The task in this entry is to find the thickness of a film with (010) faces at which the density of states near the Fermi level of TiNbB2 (Amm2) comes to 0.59 states/eV per atom, with a tolerance of 0.02 states/eV per atom. I use r2SCAN+rVV10+SOC in the unnamed plane-wave code. The structures used here had been relaxed beforehand with r2SCAN, not with the method of the calculations themselves. The available settings are limited to 4.9, 6.5, 8.2 and 9.8 Å. No other settings can be run.

The run at 8.2 Å comes first and gives 0.66 states/eV per atom. Too high. To find the direction I need a second point, and at 6.5 Å I obtain 0.67 states/eV per atom. The step took the value further from the target, so I move to 9.8 Å on the other side and obtain 0.59 states/eV per atom. The result falls inside the tolerance, and I stop the search at this point.